**ZnNiCu2 (P4/mmm): strain along [001] under uniaxial stress required for a given uniaxial stress**

The strain along [001] under uniaxial stress is sought at which ZnNiCu2 (P4/mmm) has a uniaxial stress of 1.98 GPa (tolerance 0.40 GPa). Runs are done with PBEsol in VASP. Calculations are restricted to the settings -3, -1.5, +1.5 and +3 %.

Starting at -1.5 %, the result is -1.84 GPa. The result so far is too low, and more stretching needs more tensile stress. On that basis the search continues with +3 %, which returns 3.77 GPa. The last two runs, joined by a straight line, point to roughly +1.6 %. Run at +1.5 %: 1.94 GPa. This agrees with the target within tolerance, which ends the search.